### A search among crystals with the half-Heusler structure for a prescribed elastic constant C44

Using UPET at the PET-OMat-S level, we calculate the elastic constant C44 of 13 crystals with the half-Heusler structure one at a time until a value of 15 GPa, within 3 GPa, is found. The candidates are listed below together with their formation energy, as obtained in earlier calculations.

```json
[
  {"candidate": "SrCuSb", "formation energy (eV/atom)": -0.53},
  {"candidate": "FeNiSb", "formation energy (eV/atom)": 0.02},
  {"candidate": "MnPtAs", "formation energy (eV/atom)": -0.29},
  {"candidate": "TmNiP", "formation energy (eV/atom)": -0.98},
  {"candidate": "HfVSi", "formation energy (eV/atom)": 0.38},
  {"candidate": "CeCuBi", "formation energy (eV/atom)": -0.40},
  {"candidate": "LuNiSb", "formation energy (eV/atom)": -0.88},
  {"candidate": "GaCuSi", "formation energy (eV/atom)": 0.11},
  {"candidate": "LiMgSb", "formation energy (eV/atom)": -0.38},
  {"candidate": "HfAlPd", "formation energy (eV/atom)": -0.53},
  {"candidate": "AlCuAg", "formation energy (eV/atom)": 0.10},
  {"candidate": "TaAlPt", "formation energy (eV/atom)": -0.69},
  {"candidate": "HfPdGe", "formation energy (eV/atom)": -0.72}
]
```

Earlier results for crystals with the half-Heusler structure indicate that those with a higher formation energy mostly have a lower elastic constant C44, and this trend guides the choice of candidates.

For the first candidate, FeNiSb, the calculated elastic constant C44 is 30 GPa. With the value too high, a higher formation energy is sought, and GaCuSi (0.11 eV/atom) is selected. It returns 17 GPa. As this matches the target within the tolerance, the crystal sought has been found and the search terminates.